Solution: choosing one of the point defects in crystals that contain bromine by its defect formation energy

Here I look among 13 point defects in crystals that contain bromine for one with a defect formation energy of 3.9 eV within 0.2 eV, calculating each candidate in turn with PBE+D3(BJ) in the unnamed plane-wave code. The table below shows the outward shift of the neighbours for every candidate, taken from earlier calculations.

```
candidate   crystal structure                                             defect  mean outward shift of neighbours (Å)
BeBr2                    Ibam                       Br vacancy, cell of 29 atoms                                   0.0
LiBiBr2Cl2               Cmmm                Br-on-Cl antisite, cell of 24 atoms                                   0.1
TiBr3                     R-3                Ti-on-Br antisite, cell of 32 atoms                                  -0.1
ZrHfBr8                    P2         Br vacancy (site 4 of 4), cell of 29 atoms                                   0.3
VBiP2Br2                   Pm         Br vacancy (2-fold site), cell of 23 atoms                                   0.3
CdBr2                    R-3m                       Cd vacancy, cell of 35 atoms                                   0.0
Ru2Br3Cl3                  Pm  Br-on-Cl antisite (site 5 of 6), cell of 32 atoms                                   0.0
VBrCl                      Cm                Cl-on-Br antisite, cell of 36 atoms                                   0.0
HfBrN                    Pmmn                       Hf vacancy, cell of 23 atoms                                   0.1
Nb2Br5Cl3                  Cm                       Nb vacancy, cell of 29 atoms                                   0.2
Bi2I5Br                    Cm   Br-on-I antisite (site 1 of 3), cell of 24 atoms                                   0.0
Sb4As3Br3                C2/m         As vacancy (6-fold site), cell of 39 atoms                                  -0.2
Ta2Br5Cl3                  Cm         Br vacancy (site 2 of 3), cell of 29 atoms                                   0.5
```

Among point defects in crystals that contain bromine, a larger outward shift of the neighbours has mostly gone with a higher defect formation energy in earlier results, and this guides my choice.

I start with the Br-on-I antisite in Bi2I5Br, whose defect formation energy comes out as -0.2 eV. Too low. I move to a larger outward shift of the neighbours and choose the Nb vacancy in Nb2Br5Cl3 (0.2 Å), which gives 3.8 eV. With this I have found the crystal for the target of 3.9 eV after two runs.